# Setting the density of MnCoGe (P6_3/mmc) by adjusting the biaxial strain in the (0001) plane

Using PBE as run in VASP, calculations are performed for MnCoGe (P6_3/mmc) at several values of the biaxial strain in the (0001) plane until its density lies within 0.010 g/cm³ of 8.185 g/cm³. Only the settings 0, +0.8, +1.6 and +2.4 % are available for the runs.

The initial run is made at 0 % and gives 8.384 g/cm³.

Stretching a crystal usually lowers its density, as is known from physics. With the current value too high, this fixes the side on which the next setting lies, and +1.6 % was therefore run. Its result was 8.189 g/cm³.

This result lies close enough to the target, so no further runs are needed.